Which of 12 crystals that contain nitrogen has a density of 4.5 g/cm³, within 0.3 g/cm³? This is answered by calculating the density of one candidate at a time, with PBE in VASP.

Below, the candidates are listed with their mean atomic mass, which did not need to be calculated for the search.

```
candidate           mean atomic mass (u)
Ta4Mo2SiCN4 (Imm2)                    84
TiWN (Cmmm)                           82
ZrHfW2N4 (P-3m1)                      87
VCrW2N4 (P2/m)                        66
Ga4SbAs2N (Pm)                        71
ZrVN (Pmn2_1)                         52
RuW3N4 (P3m1)                         89
Al3Ga2As3N2 (R3m)                     47
HfTi2N3 (P2_1/m)                      53
Sc2InN3 (I-4m2)                       41
TaNb3CN3 (R3m)                        64
Ti5C2N3 (R-3m)                        31
```

Within crystals that contain nitrogen, previous results show a link between the two properties: a higher mean atomic mass mostly means a higher density. The next candidate is chosen with this in mind. For the first candidate, ZrHfW2N4, the calculation gives 13.0 g/cm³. To bring the result down, the search picks a crystal with a lower mean atomic mass: Sc2InN3 (41 u). It gives 4.5 g/cm³. This crystal fits the search, and no further candidates are needed.